**Solving for pressure: the mean nearest-neighbour distance of MoB2 (P6/mmm)**

At which pressure does the mean nearest-neighbour distance of MoB2 (P6/mmm) reach 1.946 Å, within 0.001 Å? PBE calculations in GPAW 26.7.0 answer this. The set of possible settings consists of 0, 4, 8, 12 and 16 GPa and nothing in between.

At 8 GPa, the first calculation yields 1.954 Å. We know that pressure usually brings the atoms closer together. With the current value too high, this points to 16 GPa, which yields 1.940 Å. A straight line through the last two runs reaches the target at about 12.6 GPa. The nearest available setting, 12 GPa, gives 1.946 Å. The result meets the target 1.946 Å within the tolerance, and we stop here after three runs.